## The Young's modulus of crystals that contain zinc compared with a target value

Among 15 crystals that contain zinc, the question is which has a Young's modulus of 42 GPa, within 6 GPa. To answer it, candidates are calculated in turn with SevenNet-0 in SevenNet. The following table collects the volume per atom of the candidates from earlier calculations.

```
candidate      structure  volume per atom (Å³)
Mg3ZnCdO5             Cm                  13.1
ZnCd2HgS4           P3m1                  24.9
ZnCd3HgTe4Se        C222                  33.7
Zn4TeSe2S           P3m1                  24.2
MgZnSi2O6             R3                   9.2
MgZn5Te6              R3                  30.4
Ba4ZnCdSn2          R-3m                  38.0
Mg3ZnSe4           Pm-3m                  20.7
Ba2Ca2Zn3HgO8     P4/mmm                  15.7
Mg4Zn2CoNiF16        P-1                  11.7
Sc3Zn2AlO8          R-3m                  11.6
Sc2ZnN2F2          F-43m                  13.8
ZnCuO2             P-4m2                  12.1
MgZnSn2O6             R3                  11.8
K2ZrZnSe4          F-43m                  43.7
```

To choose among the candidates, we use what earlier results for crystals that contain zinc show: a larger volume per atom mostly comes with a lower Young's modulus.

The search starts with Ba4ZnCdSn2, which gives 18 GPa. Since the result lies below the target, we turn to a crystal with a smaller volume per atom. This is MgZn5Te6, at 30.4 Å³, and it gives 39 GPa. This crystal meets the target of 42 GPa, and the search stops after two runs.